At which strain along [110] under uniaxial stress does the uniaxial stress of BaLi2Ta2O7 (I4/mmm) reach 3.9 GPa, within 0.4 GPa? This is answered with r2SCAN calculations in VASP 6.6.1. The accessible settings are limited to -1.5, -0.75, +0.75 and +1.5 %, and no intermediate values can be run.

Starting at +0.75 %, the result is 1.9 GPa. Because more stretching needs more tensile stress, a value that is too low indicates which side to search next. The choice is +1.5 %, giving 3.9 GPa. That result lies within the tolerance, so the search stops here after two runs.